**Search among films that contain aluminium for a set electron affinity**

Among 9 films that contain aluminium, we look for an electron affinity of 4.94 eV within 0.04 eV, calculating one candidate after another with LDA in GPAW. Before these calculations, all structures were relaxed with a different method, r2SCAN. Earlier calculations give the band gap of each candidate:

```
candidate         crystal structure   film  band gap (eV)
Al3BiSbAs(11-20)               P3m1  4.3 Å            1.6
Al2AsP(11-20)                   R3m  7.9 Å            1.2
AlGa4As5(11-20)                 R3m  6.0 Å            0.3
Al2GaAsP2(010)                 Imm2  9.8 Å            0.8
AlGaSbAs(11-20)                 R3m  4.2 Å            1.5
GaAlN2(11-20)                  P3m1  6.3 Å            2.3
Al2GaN3(11-20)                P-3m1  8.7 Å            0.6
Al2Ga2AsP3(010)                  Cm  9.8 Å            0.9
AlGeP(11-20)                   P3m1  9.8 Å            0.4
```

The choice is guided by earlier results for films that contain aluminium: where the band gap is larger, the electron affinity is mostly smaller. The first candidate is Al2GaN3(11-20), and its electron affinity comes out as 4.36 eV. The value is short of the target, so we pick AlGa4As5(11-20), whose band gap is smaller at 0.3 eV. The calculation gives 4.94 eV. This is within the tolerance, so this crystal is the one sought.